Which of 8 crystals that contain nitrogen has an effective electron mass of 0.461 mₑ, within 0.010 mₑ? The effective electron mass is calculated with r2SCAN in Quantum ESPRESSO for one candidate at a time. Prior to the calculations, rev-vdW-DF2 was used to relax the crystal structures.

For each candidate, earlier calculations give the minimum direct gap shown in the table.

| candidate | minimum direct gap (eV) |
|---|---|
| BN (P-6m2) | 5.128 |
| AlN (P6_3/mmc) | 2.981 |
| AlN (P-6m2) | 2.158 |
| BN (P6_3/mmc) | 4.186 |
| ScB2N3 (Fmm2) | 2.608 |
| AlB2N3 (Fmm2) | 4.204 |
| AlBN2 (P3m1) | 3.374 |
| AlBN2 (Pmma) | 3.029 |

Among crystals that contain nitrogen, a larger minimum direct gap has mostly gone with a larger effective electron mass in earlier results, and this guides the search. For AlB2N3, the first candidate, the result is 0.640 mₑ. Too high a result calls for a smaller minimum direct gap, and AlBN2 (P3m1), with 3.374 eV, gives 0.524 mₑ. On a straight line through the two latest results, the target lies near a minimum direct gap of 2.923 eV. Among the remaining candidates, AlN (P6_3/mmc) (2.981 eV) is closest and yields 0.301 mₑ. A straight line through the last two results puts the target at a minimum direct gap of about 3.263 eV. Of those left, AlBN2 (Pmma) comes nearest (3.029 eV), and it gives 0.463 mₑ. Since this is within the tolerance of the target value, this crystal is the one that was looked for, found after four runs.